Here the task was to find, among 12 crystals that contain silicon, a crystal with a mean nearest-neighbour distance of 2.327 Å (tolerance 0.030 Å). We worked through them one by one with PET-MAD-S 1.6 calculations in UPET. The mean atomic mass of every candidate was already known and was listed as follows.

| candidate | structure | mean atomic mass (u) |
|---|---|---|
| SiGeO4 | Pmmm | 27 |
| CoNiSiGe | Pmc2_1 | 55 |
| Mg2TiSiO6 | R3 | 22 |
| ZrHf3SiCN2 | Pm | 87 |
| Si5Pb3 | Cm | 95 |
| ZrRuSi | Ima2 | 73 |
| ZrSiO4 | P2/c | 31 |
| Y3Ag3SiPb2 | P-62m | 115 |
| ZrSiGe2 | R3m | 66 |
| Nb4Si2CN | P-3m1 | 57 |
| HfSiSe | P4/nmm | 95 |
| Si5C7 | C2 | 19 |

The choice was guided by earlier results for crystals that contain silicon, where those with a higher mean atomic mass mostly also had a larger mean nearest-neighbour distance.

We picked Si5C7 to start with, and it came out at 1.745 Å.

Since the result was below the target, we moved to a higher mean atomic mass and took ZrSiGe2 (66 u), which gave 2.466 Å.

We drew a straight line through the last two points, which hit the target at a mean atomic mass of about 57 u. The closest remaining candidate was Nb4Si2CN (57 u), and it came out at 2.319 Å.

That result met the target, and we were done after three runs.